Calculations with MACE-MPA-0 in MACE are used to find which of 10 point defects in crystals that contain aluminium reaches a substitution energy of 3.6 eV, within 0.1 eV. We go through the candidates one by one. Earlier calculations give the distance to the site's neighbours of each candidate. The table below lists these values.

| candidate | crystal structure | defect | mean distance to neighbours (Å) |
|---|---|---|---|
| Li2AlPd | F-43m | Hg-doped, cell of 32 atoms | 2.751 |
| AlGa2InP4 | P-4m2 | N-doped, cell of 32 atoms | 2.064 |
| AlInSbN | R3m | Si-doped, cell of 28 atoms | 2.413 |
| Al4GaAs4P | R3m | Ge-doped, cell of 40 atoms | 2.462 |
| Al5Co2 | P6_3/mmc | Si-doped, cell of 28 atoms | 2.774 |
| LaAlO3 | I4/mcm | Sn-doped, cell of 40 atoms | 2.033 |
| AlGa2AsP2 | P3m1 | Mg-doped, cell of 24 atoms | 2.536 |
| AlGaTeS2 | Imm2 | Bi-doped, cell of 30 atoms | 2.743 |
| AlN | wurtzite | C-doped, +0.75% biaxial strain in the (0001) plane, cell of 36 atoms | 1.914 |
| AlGaInSb3 | Pmm2 | Te-doped, cell of 24 atoms | 2.775 |

For point defects in crystals that contain aluminium, earlier results suggest a pattern. Where the distance to the site's neighbours is larger, the substitution energy is mostly lower. We let this guide the search.

1. The search opens with Bi-doped AlGaTeS2, whose substitution energy turns out to be 1.0 eV.
2. That is too low, so next we pick a crystal with a smaller distance to the site's neighbours: N-doped AlGa2InP4, at 2.064 Å. It gives 0.4 eV.
3. With N-doped AlGa2InP4 we moved away from the target, not toward it. The distance to the site's neighbours is a guide, not a rule, so the search continues. We are below the target, so the next crystal should have a smaller distance to the site's neighbours. C-doped AlN fits, with 1.914 Å, and gives 3.5 eV.

This is within the tolerance of the target, so this crystal is the one we were looking for.